The question is at which pressure the mean nearest-neighbour distance of Sr2TiSnO6 (P4/mmm) reaches 2.1439 Å, within 0.0010 Å. We answer it with LAK calculations in VASP. Runs exist for 0, 2, 4 and 8 GPa. Those are the only settings we can pick from.

Starting at 0 GPa, the result is 2.1523 Å. The current value is too high. It is known that pressure usually brings the atoms closer together. Following that, the next setting is 4 GPa, with a result of 2.1369 Å.

If we draw a straight line through the last two runs, it reaches the target at about 2.2 GPa. The nearest setting we can use is 2 GPa, and that gives 2.1444 Å. Since this is within the tolerance of the target value, there is no need for another run.

To keep track, the table below lists every run so far in the order it was carried out.

```
pressure (GPa)  mean nearest-neighbour distance (Å)
0                                            2.1523
4                                            2.1369
2                                            2.1444
```